Among 10 crystals that contain zinc, one with a density of 6.109 g/cm³ within 0.100 g/cm³ is sought. PET-OMAD-S calculations in UPET 0.3.1, one candidate at a time. The candidates with their known mean atomic mass:

```
candidate     structure  mean atomic mass (u)
MgZn3Ge4Te12         Pm                102.11
MgZnO2             P4mm                 30.42
Li6ZnS4          P6_3mc                 21.39
ZnCdTe2           P-4m2                108.25
MgZn3F8            Immm                 31.04
La2Ti3ZnO10       I-4m2                 40.42
MgZn2HgS4            Pm                 60.49
ZnSnO3              R-3                 46.42
ZnCu          CsCl type                 64.46
TiZnCu2S4         I-42m                 46.07
```

Among crystals that contain zinc, those with a higher mean atomic mass have mostly had a higher density in earlier results, which guides the search. The first candidate, MgZn2HgS4, gives 4.688 g/cm³. Since the target is undershot, the next candidate is MgZn3Ge4Te12, whose mean atomic mass is higher at 102.11 u, and it returns 6.053 g/cm³. This crystal is the one looked for, and the search ends here.